Matching a required band gap within crystals of three elements

We search 12 crystals of three elements for one with a band gap of 3.34 eV to within 0.20 eV, computing each candidate in turn with GLLB-SC in GPAW. The crystal structures were relaxed beforehand with r2SCAN. The table lists each candidate with its known mean atomic mass.

| candidate | structure | mean atomic mass (u) |
|---|---|---|
| Si2Ge2Sn | Cm | 64 |
| MgCdSe2 | P3m1 | 74 |
| Zn4Te3Se | I-42m | 90 |
| ZnCdTe2 | Cm | 108 |
| Zr3HfO8 | I-42m | 48 |
| BaMg2N2 | P-3m1 | 43 |
| BaWO4 | I4_1/amd | 64 |
| Ge3Sn3N8 | R-3m | 49 |
| InCuO2 | R-3m | 53 |
| MgCd2S3 | Imm2 | 58 |
| Pb8Se5S3 | P2/m | 134 |
| HfTi3O8 | Cmmm | 38 |

Prior data on crystals of three elements link a higher mean atomic mass with a smaller band gap in most cases. This relation directs the search. We start with ZnCdTe2, which gives 1.51 eV. This is too low, so a crystal with a lower mean atomic mass follows: Zn4Te3Se, with 90 u. It gives 1.93 eV. Too low: the next candidate needs a lower mean atomic mass. MgCdSe2, at 74 u, yields 2.65 eV. Drawing a straight line through the last two results suggests a mean atomic mass near 59 u. The nearest remaining candidate is MgCd2S3 (58 u), giving 3.35 eV. With the target of 3.34 eV met, this crystal is the one sought, found after four runs.